This entry searches 9 films with (010) faces that contain germanium for one with an ionisation energy of 5.02 eV, allowing 0.10 eV. I calculate candidates in turn with LDA, using GPAW. Structural relaxation was done beforehand with r2SCAN. Earlier calculations already give the band gap for every candidate. These values are collected in the following table.

| candidate | crystal structure | film | band gap (eV) |
|---|---|---|---|
| Ge2Sb2Te5(010) | Cm | 12.0 Å | 0.50 |
| ZrGeO4(010) | P2_1/c | 9.3 Å | 2.71 |
| Al2SiGeO7(010) | Cm | 7.8 Å | 2.75 |
| SiGe(010) | Cm | 3.9 Å, H-capped | 2.06 |
| SiGe5(010) | Imm2 | 12.1 Å, H-capped | 0.73 |
| SiGeO4(010) | Cmmm | 6.1 Å | 2.49 |
| Si4GeSn(010) | Imm2 | 18.0 Å, H-capped | 0.40 |
| Si3Ge(010) | Pmc2_1 | 6.7 Å, H-capped | 0.97 |
| Si6GeC(010) | Cm | 3.7 Å | 0.68 |

Earlier results for films with (010) faces that contain germanium show that those with a larger band gap mostly have a higher ionisation energy. This guides the choice of the next candidate.

1. Starting with Ge2Sb2Te5(010), the ionisation energy is 4.82 eV.
2. The result is below the target. I turn to a crystal with a larger band gap, Si6GeC(010) (0.68 eV), which gives 5.12 eV.

The search is complete after two runs, since this crystal is the one that was looked for.